We look for the pressure that brings the volume per atom of SnGeSiC (P3m1) to 18.48 Å³, allowing a deviation of 0.04 Å³. Each run uses rev-vdW-DF2 in VASP. Keep in mind that the crystal can be computed at 0, 1, 2 and 3 GPa only.

The first run, at 2 GPa, gives 17.94 Å³.

The value so far is too low. Since pressure lowers the volume per atom, the next setting to try is 1 GPa, which gives 18.18 Å³.

A linear estimate based on the last two runs gives about -0.3 GPa. Running at the nearest setting, 0 GPa, yields 18.46 Å³.

The search is therefore complete after three runs, with the result within the tolerance.